Picking a crystal with a set Young's modulus from crystals of space group Cm

This brief searches 11 crystals of space group Cm for one whose Young's modulus is 75.83 GPa, to within 6.00 GPa. Each candidate is calculated in turn with PET-OMAD-S, using UPET.

The table lists the mean nearest-neighbour distance of each candidate, taken from earlier calculations.

```
candidate  mean nearest-neighbour distance (Å)
Sn5Sb                                    3.019
SiGe2Pb                                  2.506
Al2InAsP2                                2.406
HfTiCN                                   2.167
Al7Sb4As3                                2.531
Mg4Te2SeS                                2.564
Al2InSbP2                                2.439
Mg4TeSe2S                                2.538
KLiAg6Se4                                2.678
Si8SnC3                                  1.939
Al2InBiP2                                2.452
```

Among crystals of space group Cm, a larger mean nearest-neighbour distance mostly goes with a lower Young's modulus, according to earlier results. The search uses this to choose the next candidate.

For Mg4Te2SeS, the first candidate, the calculated Young's modulus is 34.19 GPa.

Since the value is too low, we turn to Al2InBiP2, with a smaller mean nearest-neighbour distance of 2.452 Å. The result is 74.51 GPa.

The result is close enough to 75.83 GPa, so this crystal is the one the search was looking for.